### Searching crystals that contain silicon for the desired minimum direct gap

The aim here is to find which of 11 crystals that contain silicon has a minimum direct gap of 3.124 eV within 0.100 eV, calculating the minimum direct gap with PBE in GPAW for one candidate at a time.

Known from earlier work, the formation energy of each candidate appears in the table below.

```
candidate    structure  formation energy (eV/atom)
ZrSiO4           P-4m2                      −2.531
HfSiSn2O8           C2                      −2.099
SiCO4             Cmmm                      −0.816
Hf2PdPtSiGe       Pmm2                      −0.841
Hf2SiSnO8           P2                      −2.690
Si2SnO6           C222                      −2.207
Si2GeSnO8         P2/m                      −1.986
Si5Ge3            C2/c                       0.019
Hf2SiGeO8         Cmm2                      −2.636
ZrSiO4        I4_1/amd                      −3.091
ZrHf2SiO8         Amm2                      −3.011
```

Earlier results for crystals that contain silicon show that those with a higher formation energy mostly have a smaller minimum direct gap, and this guided the choice of candidates. The first candidate is Hf2PdPtSiGe, whose minimum direct gap comes out as 0.834 eV. To raise the value, the search moves to a lower formation energy and takes Hf2SiSnO8 (−2.690 eV/atom), which gives 3.725 eV. The two most recent results, joined by a straight line, point to a formation energy near −2.306 eV/atom, and Si2SnO6, with −2.207 eV/atom the closest of those left, gives 3.190 eV. That matches 3.124 eV within the tolerance, so this crystal is the one being looked for.